Calculations with PET-OMat-S in UPET were run to find the biaxial strain in the (0001) plane that brings the volume per atom of TiSi2C3 (P3m1) to 11.297 Å³, within 0.020 Å³. Only the following settings are available for the runs: -2.25, -1.5, -0.75 and 0 %.

Starting at -2.25 %, the calculation yields 11.033 Å³. So far the value is too low. Since stretching a crystal usually gives it more volume, the next setting lies on the side that corrects this, and -0.75 % gives 11.301 Å³. This lies within the tolerance, and the search ends here. An interpolation between the runs places exactly 11.297 Å³ at about -0.772 %.